Calculations with PBE in the unnamed plane-wave code determine the maximum gap near the Fermi level of 10 point defects in crystals that contain bismuth, one at a time, until one comes to 1.081 eV, within 0.060 eV.

Earlier calculations give the distance to the site's neighbours for every candidate, as listed below.

| candidate | crystal structure | defect | mean distance to neighbours (Å) |
|---|---|---|---|
| TlBiTe2 | R-3m | Ca-doped, cell of 28 atoms | 3.3043 |
| InGeBiTe4 | – | Zr-doped, sheet, cell of 28 atoms | 2.9523 |
| Na2AgBi3S6 | C2/m | Zn-doped, cell of 24 atoms | 2.6543 |
| TaNb2BiO10 | Amm2 | Sn-doped, cell of 28 atoms | 2.0154 |
| Al5BiSb4 | I-4m2 | Te-doped, cell of 50 atoms | 2.7913 |
| AgBiAsI | R3m | 25% S | 3.0514 |
| NbBiO4 | Pnna | N-doped, cell of 48 atoms | 2.0523 |
| GaBiO3 | R3c | 16.7% N | 2.1099 |
| Bi4Te3S3 | – | As-doped, sheet, cell of 20 atoms | 2.8439 |
| KBiTe2 | R-3m | As-doped, −0.8% biaxial strain in the (0001) plane, cell of 28 atoms | 3.2418 |

Among point defects in crystals that contain bismuth, a larger distance to the site's neighbours has mostly gone with a smaller maximum gap near the Fermi level in earlier results. The search uses this to pick the next candidate. A first calculation for Te-doped Al5BiSb4 yields 0.860 eV. Since the value is below the target, Zn-doped Na2AgBi3S6 is chosen for its smaller distance to the site's neighbours of 2.6543 Å. Its result is 1.093 eV. This is the crystal that was looked for, and the search ends.